# Searching among crystals of space group R3m for a given band gap

This section searches 10 crystals of space group R3m for a band gap of 3.764 eV, with a tolerance of 0.100 eV. The band gap is calculated for each candidate in turn, with HSE06 in VASP. Before these calculations, the structures were relaxed with a different method, r2SCAN.

Below, each candidate is listed with its mean atomic mass, which is known beforehand.

```
candidate,mean atomic mass (u)
Ga2In3Sb2As3,95
Al3Ga2Sb4P,74
ZnInPTe,85
NaCNO,16
Sn4Te3S5,85
Al4InSb5,83
ScInN2,47
BaAsH,71
Bi5Sb3,176
GaIn2As2P5,60
```

Among crystals of space group R3m, a higher mean atomic mass has mostly gone with a smaller band gap in earlier results, and the search uses this as a guide.

1. First, Bi5Sb3 is calculated. Its band gap is 0.000 eV.
2. That is too low, so a crystal with a lower mean atomic mass comes next: Ga2In3Sb2As3, whose mean atomic mass is 95 u. It gives 0.000 eV.
3. The value falls short of the target. Next is NaCNO, which has a lower mean atomic mass (16 u), and it gives 5.987 eV.
4. A straight line through the last two results puts the target at a mean atomic mass of about 45 u. Among the crystals left, ScInN2 comes nearest, at 47 u, and gives 2.218 eV.

The search ended without a match. Judging by the results so far and the rule that guided the search, the wanted crystal should have a mean atomic mass between 16 u and 47 u, but none of the untried candidates falls in that range. The closest result was that of ScInN2, at 2.218 eV.